At which biaxial strain in the (100) plane does the mean nearest-neighbour distance of Na4BrCl3 (I4/mmm) come to 2.8092 Å, within 0.0010 Å? I settle this with MACE-MPA-0+D3(BJ) calculations in MACE 0.3.16. The protocol allows runs at -0.75, 0, +0.75 and +1.5 % and at no other settings.

My first calculation is at 0 %, with a result of 2.8001 Å. The last run left the value too low. Given that stretching a crystal usually moves its atoms apart, the next setting should be +0.75 %. With it I get 2.8069 Å. The direction was right, but the step too short. At +1.5 %, further on, the result is 2.8098 Å. That meets the target of 2.8092 Å within the tolerance, and the search ends after three runs. An interpolation between the runs puts exactly 2.8092 Å at roughly +1.345 %.